**Finding the right density among crystals that contain nitrogen**

The aim here is to find, among 11 crystals that contain nitrogen, one with a density of 7.3 g/cm³ to within 0.2 g/cm³. Each candidate is calculated in turn using r2SCAN+rVV10 in VASP. The candidates and their known mean atomic mass are as follows.

| candidate | mean atomic mass (u) |
|---|---|
| GaPN2 (P-62m) | 32.2 |
| HfTiN2 (P4/mmm) | 63.6 |
| InB2N3 (C2/m) | 29.7 |
| B2AsN (P-4m2) | 27.6 |
| Al3B3As2N4 (P3m1) | 26.6 |
| TiMoN2 (P-3m1) | 43.0 |
| La2WMoN6 (Pmm2) | 64.2 |
| InN (WC type) | 64.4 |
| ZrMoN2 (P-3m1) | 53.8 |
| AlBN2 (C2/m) | 16.5 |
| NiH12N6O4 (C2/m) | 9.5 |

Earlier work on crystals that contain nitrogen suggests a helpful rule for them: where the mean atomic mass is higher, the density is mostly higher as well. This guides the choice.

The search opens with AlBN2, and its density is 2.5 g/cm³.

With the result below the target, we try ZrMoN2, whose mean atomic mass of 53.8 u is higher. Its result is 8.1 g/cm³.

From a linear estimate based on the last two results, the target lies at a mean atomic mass of about 48.5 u. Among those left, TiMoN2 is nearest (43.0 u) and gives 7.3 g/cm³.

This crystal fits the target of 7.3 g/cm³, which ends the search.